Share of Hf replaced by Sn and the lattice parameter a of HfS2 (CdI2 type)

This search looked for the share of Hf replaced by Sn that brought the lattice parameter a of HfS2 (CdI2 type) to 3.728 Å, within 0.004 Å, using rVV10 calculations in the unnamed plane-wave code. The calculations could be set up only at the following settings: 0, 25, 50, 75 and 100 %.

The first run, at 0 %, gave 3.668 Å. The value from the first run, made at the edge of the available settings, was too low. This left settings on one side only. 25 % came next and gave 3.700 Å.

From the last two runs, a linear estimate placed the target near 47 %. The closest setting that could be used was 50 %, where the value was 3.715 Å. The straight line through the two latest points met the target at about 72 %. At 75 %, the nearest available setting, the result was 3.731 Å. This met the target within the tolerance. In all, four runs were made.